### Search for a target band gap among crystals that contain cadmium

Calculations with r2SCAN in GPAW were used to find which of 9 crystals that contain cadmium has a band gap of 3.4 eV, within 0.1 eV. We calculated one candidate at a time.

Previous calculations give the formation energy of all candidates. They are summarised in the table that follows.

| candidate | structure | formation energy (eV/atom) |
|---|---|---|
| ZnCd2WN4 | Pc | -0.22 |
| Cd5Te3Se2 | C2/m | -0.48 |
| CdSe | NiAs type | -0.62 |
| MgCdS2 | R3m | -1.24 |
| CdAu2SiS4 | I-42m | -0.38 |
| Mg3Be3Cd2S8 | Cmm2 | -1.22 |
| Cd2SnTe2Se | P-3m1 | -0.42 |
| Cd5HgTe6 | P31m | -0.50 |
| ZnCdIN | R3m | 0.12 |

Earlier results for crystals that contain cadmium show that those with a higher formation energy mostly have a smaller band gap. This trend guides the choice of candidates.

The first calculation, for CdAu2SiS4, gave 0.5 eV.

Since the value was below the target, we chose a crystal with a lower formation energy. The choice was Mg3Be3Cd2S8, at -1.22 eV/atom, which gave 3.4 eV.

It is therefore the crystal that was looked for. The search required two runs.